The task is to find, among 14 crystals of space group P-43m that contain phosphorus, a crystal whose effective hole mass is 0.22 mₑ to within 0.01 mₑ. I run r2SCAN calculations in VASP 6.6.1 for one candidate after another. The following table lists the minimum direct gap for every candidate, as known from earlier calculations.

```
candidate  minimum direct gap (eV)
Y2Mg3P4                      2.057
Al4As3P                      1.693
Ga4As3P                      1.249
In4As3P                      0.305
Al4AsP3                      1.620
B4PN3                        2.142
Al4SbP3                      0.868
Mg3Zn3P4                     1.167
In4SbP3                      0.338
Si3P4                        0.735
B4P3N                        0.733
Sn3P4                        1.174
NaSrIn3P4                    0.640
Al4P3N                       1.003
```

Within crystals of space group P-43m that contain phosphorus, the earlier data show that a larger minimum direct gap usually means a larger effective hole mass. This guides which crystal I look at next.

I start with Mg3Zn3P4, whose effective hole mass comes out as 0.31 mₑ. The result lies above the target. Next I take Si3P4, with a smaller minimum direct gap of 0.735 eV, and obtain 0.31 mₑ. To bring the value down, I go to a crystal with a smaller minimum direct gap: In4SbP3 (0.338 eV). It gives 0.09 mₑ. The linear estimate from the last two results is a minimum direct gap of about 0.573 eV. Among the remaining crystals, NaSrIn3P4 with 0.640 eV is nearest, and its result is 0.28 mₑ. The search ends without a match. The rule that guided it, together with the results so far, places the wanted minimum direct gap between 0.338 eV and 0.640 eV, and I have no untried candidate in that interval. Of the crystals I computed, NaSrIn3P4 came closest at 0.28 mₑ.